At which biaxial strain in the (001) plane does GaAs (zinc blende) attain a phonon-limited electron mobility at 300 K of 11506.50 cm²/(V s), to within 200.00 cm²/(V s)? This was determined from PBEsol calculations performed with Quantum ESPRESSO. Mobilities combine HSE06 bands (VASP) with GGA electron–phonon couplings (Quantum ESPRESSO). Calculations are available only at the following settings: 0, +1.5, +3 and +4.5 %.

An initial calculation at +1.5 % yields 10079.62 cm²/(V s). This is too low, and since the direction of change is not yet known, a second run was made at 0 %. It gives 9151.80 cm²/(V s). From a linear estimate based on the last two runs, the target should be reached near +3.8 %. The run at +4.5 %, the nearest available setting, gives 13458.68 cm²/(V s). Drawing a straight line through the two most recent runs gives an estimate of about +2.5 %. The nearest setting available is +3 %, which yields 11383.33 cm²/(V s). The result is within the tolerance, so no further runs were required.